# Finding the strain along [100] under uniaxial stress that sets the uniaxial stress of OsP2 (Pnnm)

Calculations with PBEsol in the unnamed plane-wave code are used to locate the strain along [100] under uniaxial stress at which the uniaxial stress of OsP2 (Pnnm) equals 6.741 GPa to within 0.700 GPa. Runs are available only at -2, -1, +1 and +2 %.

Run 1 at +1 %: 3.497 GPa.
The last result is too low. Given that more stretching needs more tensile stress, the search continues with +2 %. The result there is 6.984 GPa.
The value falls inside the tolerance, and the search ends here.
Linear interpolation between the runs places the exact value of 6.741 GPa at about +1.93 %.